## The share of Cl replaced by I required for a target formation energy in Rb2CdCl4 (I4/mmm)

At which share of Cl replaced by I does Rb2CdCl4 (I4/mmm) attain a formation energy of -1.3231 eV/atom, to within 0.0200 eV/atom? This was determined from PBE+D3(BJ) calculations performed with VASP. Calculations are available only at the following settings: 0, 25, 50, 75 and 100 %.

An initial calculation at 75 % yields -1.4372 eV/atom. This lies below the target. A second run at 100 %, needed to determine the direction of change, yields -1.3320 eV/atom. The result is within the tolerance, so no further runs were required.